Share of Sn replaced by Nb and the work function of SnS2 (single layer)

The question here is at which share of Sn replaced by Nb the work function of SnS2 (single layer) comes within 0.040 eV of 5.683 eV. I answered it with r2SCAN calculations in the unnamed plane-wave code. The answer has to come from runs at 25, 50, 75 and 100 %, as I cannot run at any other setting.

My first run was at 75 %, and the result is 5.555 eV. This is below the target. To learn which way to go, I made a second run at 50 % and obtained 5.768 eV. Neither 50 % nor 75 % gives a result within the tolerance, although 5.683 eV lies between the two, and no setting lies between them. I report 50 % as the closest, at 5.768 eV. A straight line through both results meets 5.683 eV at about 60 %.